## Hunting for a particular density of states near the Fermi level among crystals that contain tantalum

We look for a crystal with a density of states near the Fermi level of 0.60 states/eV per atom, within 0.02 states/eV per atom, among 11 crystals that contain tantalum, calculating one candidate after another with HSE06 in VASP 6.6.1. Here are the candidates alongside their volume per atom, as found in earlier calculations.

<table>
<tr><th>candidate</th><th>volume per atom (Å³)</th></tr>
<tr><td>ZrTa3C4 (Pm-3m)</td><td>11.380</td></tr>
<tr><td>TaSn (zinc blende)</td><td>30.925</td></tr>
<tr><td>TaCo2Ru (P4/mmm)</td><td>12.511</td></tr>
<tr><td>TiTa3C4 (Pm-3m)</td><td>10.758</td></tr>
<tr><td>TaPt (CsCl type)</td><td>16.738</td></tr>
<tr><td>Ta3WC4 (Pm-3m)</td><td>10.794</td></tr>
<tr><td>TiTaMoC3 (P3m1)</td><td>10.348</td></tr>
<tr><td>TaAl3 (I4/mmm)</td><td>15.630</td></tr>
<tr><td>Ta3MoC4 (Pm-3m)</td><td>10.793</td></tr>
<tr><td>TaGe (zinc blende)</td><td>24.570</td></tr>
<tr><td>TaP (rock salt)</td><td>15.790</td></tr>
</table>

Earlier results for crystals that contain tantalum show that those with a larger volume per atom mostly have a higher density of states near the Fermi level as well, which helps to guide the choice.

We start with TaAl3, which gives 0.08 states/eV per atom.

To bring the value up, the next choice has a larger volume per atom: TaSn, at 30.925 Å³, giving 0.60 states/eV per atom.

That settles it: this is the crystal that meets the target of 0.60 states/eV per atom.